# The density of TiSi2 (Fddd) as a function of strain along [010] under uniaxial stress

For TiSi2 (Fddd), the task is to locate the strain along [010] under uniaxial stress that gives a density of 4.15 g/cm³, with a tolerance of 0.01 g/cm³. The runs are done with PBEsol in VASP. The calculations can only be run at the following settings: -1.5, -0.75, 0, +0.75 and +1.5 %.

At 0 %, the starting point, the result is 4.18 g/cm³. As stretching a crystal usually lowers its density, and the present value is too high, the search moves towards +1.5 %. With this setting we obtain 4.12 g/cm³. A straight line through the last two runs reaches the target at about +0.75 %. The nearest setting available is +0.75 %, which gives 4.15 g/cm³. This agrees with the target within the tolerance, which concludes the search.